The question here is which of 10 crystals that contain antimony has a maximum zone-centre phonon frequency without LO shift of 256 cm⁻¹, to within 20 cm⁻¹. I calculated the maximum zone-centre phonon frequency without LO shift of the candidates one after another with LDA, using VASP.

The table below gives the known mean atomic mass of every candidate.

```
candidate	structure	mean atomic mass (u)
In2SbN	P-4m2	91.4
GaInSb2	P-4m2	107.0
CdAgSb	half-Heusler	114.0
Al2GaSbN2	P3m1	45.6
AlSbAsP	R3m	63.7
TaSbC2	R3m	81.7
In6Sb2As3P	Pmm2	99.0
VSbC2	R3m	49.2
NbSbC2	R3m	59.7
GaAlSb2	P3m1	85.1
```

The choice of candidates was guided by earlier results for crystals that contain antimony, in which a higher mean atomic mass was mostly accompanied by a lower maximum zone-centre phonon frequency without LO shift.

I began with VSbC2 and found a maximum zone-centre phonon frequency without LO shift of 731 cm⁻¹.

That is too high. Moving to a higher mean atomic mass, I calculated In6Sb2As3P, whose mean atomic mass is 99.0 u, and found 293 cm⁻¹.

Drawing a straight line through the two most recent points, I expect the target at a mean atomic mass of roughly 103.2 u. I therefore calculated GaInSb2, whose mean atomic mass of 107.0 u is the closest left, and obtained 206 cm⁻¹.

After three runs, the search ends without a match. The results so far, together with the rule that guided the search, place the wanted crystal at a mean atomic mass between 99.0 u and 107.0 u, yet none of the untried candidates falls in that interval. The closest value I obtained was 293 cm⁻¹, for In6Sb2As3P.